Problem: find a crystal among 14 crystals of space group I-4m2 with a maximum zone-centre phonon frequency without LO shift of 340.74 cm⁻¹, within 10.00 cm⁻¹. Method: calculate the maximum zone-centre phonon frequency without LO shift with PET-MAD-S 1.6+D3(BJ) in UPET 0.3.1, candidate by candidate. Earlier calculations give the bulk modulus of each candidate, as listed in the table below.

| candidate | bulk modulus (GPa) |
|---|---|
| Cd3Hg2SeS4 | 58.3 |
| Zn7Se2S5 | 73.5 |
| Al2InSb3 | 49.4 |
| Lu2ScInN4 | 181.9 |
| Zn3Te2S | 56.5 |
| Ga3In2N5 | 170.3 |
| Mg3Te2S | 42.6 |
| Al5As3P2 | 74.4 |
| Y2ScInN4 | 178.5 |
| In5SbAs4 | 54.5 |
| GaIn2As2N | 80.0 |
| Al2InAs3 | 65.7 |
| In3As2P | 60.5 |
| Zn3Te2Se | 52.9 |

Earlier results for crystals of space group I-4m2 show that those with a higher bulk modulus mostly have a higher maximum zone-centre phonon frequency without LO shift. This guides the choice.

First, Y2ScInN4 is calculated. The result is 471.29 cm⁻¹. Since the value is too high, we choose Ga3In2N5, whose bulk modulus is lower, at 170.3 GPa. Its result is 675.55 cm⁻¹. With Ga3In2N5, the value moved away from the target instead of towards it. This shows that the bulk modulus does not settle the matter alone, and the search continues. To bring the value down, we pick a crystal whose bulk modulus is lower: Mg3Te2S, at 42.6 GPa. The result is 333.78 cm⁻¹. Its value matches the target of 340.74 cm⁻¹ within the tolerance, and the search stops after three runs.